We seek the biaxial strain in the (001) plane at which the volume per atom of Si3Bi (Im-3m) equals 20.073 Å³ to within 0.060 Å³. The calculations use PBEsol as implemented in GPAW. Runs are limited to -1, 0, +1 and +2 %, and no intermediate settings are available.

The initial calculation at 0 % yields 20.428 Å³. Physically, stretching a crystal usually gives it more volume. As the value so far is too high, the next run was made with −1 %, which yields 20.058 Å³. With this, the target of 20.073 Å³ is met within the tolerance, and the search stops here.